## Finding the isotropic strain at which CuScO2 (P6_3/mmc) reaches a set shortest interatomic distance

At which isotropic strain does the shortest interatomic distance of CuScO2 (P6_3/mmc) come to 1.824 Å? The tolerance is 0.003 Å. Runs are done with PBEsol in the unnamed code. Calculations can be done for 0, +0.75, +1.5, +2.25 and +3 % and for no other settings.

The first run is at +1.5 %. It gives 1.840 Å.
Stretching the lattice lengthens the bonds. The value so far is too high. So 0 % is tried next. It gives 1.811 Å.
The last two points on a straight line give about +0.67 % for the target. The run goes to +0.75 %, the nearest option, and gives 1.826 Å.
The target was 1.824 Å. This result is within the tolerance. No further runs are needed.